Objective: find the biaxial strain in the (001) plane at which the minimum direct gap of ZnSnP2 (I-42d) reaches 0.814 eV within 0.001 eV. Each run is a PBEsol calculation in VASP. Runs are available only at the following settings: -1, 0, +1 and +2 %.

First run: setting 0 %, result 0.811 eV. The value is too low, and the direction of change is not yet known. A second run at +1 % gives 0.714 eV. The opposite direction is required. At -1 %, the value is 0.814 eV. The tolerance is met. No further runs are made.